**Search over volume per atom for a set pressure of CoO (CsCl type)**

The question is which volume per atom brings the pressure of CoO (CsCl type) to 11.4 GPa, within 2.0 GPa. Calculations with r2SCAN in the unnamed code answer it. The available settings are 7.835, 8.148, 8.382 and 9.475 Å³. No others can be run.

At 8.148 Å³, the first result is 0.0 GPa. The value so far is too low. It is known that a smaller volume means a higher pressure. This points to 7.835 Å³. The run there gave 10.7 GPa. This meets the target of 11.4 GPa within the tolerance. The search stops after two runs.